The question here is at which strain along [100] under uniaxial stress the mean nearest-neighbour distance of TaAlS4 (Cmmm) reaches 2.370 Å, within 0.001 Å. We'll answer it with PBEsol calculations in GPAW 26.7.0. We can only run it at -2, -1, 0, +1 and +2 %, so those are the settings to pick from.

First try: 0 %, which gives 2.367 Å. So far the result is too low. The physics helps here: stretching a crystal usually moves its atoms apart. Following that, we pick +1 %, which comes out at 2.370 Å. This result meets the target within the tolerance, and with two runs made, we're finished.